Of 9 crystals of space group Cmcm that contain aluminium, one with a bulk modulus of 108.3 GPa, within 3.0 GPa, is sought. Each candidate is calculated in turn with PBEsol in VASP.

The table lists the formation energy of each candidate as obtained in earlier calculations.

| candidate | formation energy (eV/atom) |
|---|---|
| Al2Co | −0.3750 |
| Al2Cu | −0.0642 |
| Al2Ni | −0.3538 |
| TiAl2 | −0.3520 |
| AlSb | 0.0071 |
| VAlO4 | −2.6932 |
| Al3SbAs2 | −0.1576 |
| Al3Sb2As | −0.0712 |
| AlMoB | −0.4866 |

Among crystals of space group Cmcm that contain aluminium, a higher formation energy has mostly gone with a lower bulk modulus in earlier results. The choice of candidate follows this trend.

First, Al2Ni. Result: 131.2 GPa. The result exceeds the target. Next: AlSb, whose formation energy is higher (0.0071 eV/atom). Result: 56.3 GPa. The linear estimate for the formation energy is about −0.2435 eV/atom, and of the remaining candidates Al3SbAs2 comes nearest, with −0.1576 eV/atom. It gives 79.2 GPa. Since the last result is too low, the next candidate has a lower formation energy: TiAl2, at −0.3520 eV/atom, giving 109.6 GPa. 109.6 GPa for TiAl2 is within the tolerance. Search finished after four runs.